Which of 9 crystals that contain tellurium has a density of 6.25 g/cm³, within 0.05 g/cm³? Candidates are calculated one after another with PBEsol, run in the unnamed plane-wave code. Known in advance for all candidates is the mean atomic mass, given in the following table.

```
candidate    structure  mean atomic mass (u)
Te11Se              C2                 123.5
Pb5Te4Se        I4/mmm                 162.5
Zn3CdTe2Se2       P3m1                  90.2
MgZn2Cd2Te5        R3m                 101.8
Cd5TeSe2S2       I-4m2                  91.2
Zn2TeS             R3m                  72.6
Ga2In2Te3Se       Fmm2                 103.9
SrNiTeO           Cmcm                  72.5
Zn2Cd3Te5          R3m                 110.6
```

Among crystals that contain tellurium, a higher mean atomic mass has mostly gone with a higher density in earlier results. The choice is guided by this. A first calculation, for Pb5Te4Se, gives 8.31 g/cm³. Too high. Next comes Ga2In2Te3Se, whose mean atomic mass is lower (103.9 u). Result: 6.25 g/cm³. This crystal meets the target. The search was completed in two runs.